This search uses r2SCAN in the unnamed plane-wave code to find out at which biaxial strain in the (0001) plane the volume per atom of Ti3Ta3Cu2Ru4 (P-3m1) comes to 15.112 Å³, within 0.040 Å³. For this, the options are -2.4, -1.2, 0, +1.2 and +2.4 %, with nothing outside that list.

The first run, at -2.4 %, gives 14.554 Å³. -1.2 % comes next, because the value is too low and stretching a crystal usually gives it more volume. This run gives 14.735 Å³. Drawing a straight line through the last two results puts the target near +1.3 %. We run the nearest available setting, +1.2 %, and get 15.121 Å³. That falls within tolerance, which finishes the search in three runs.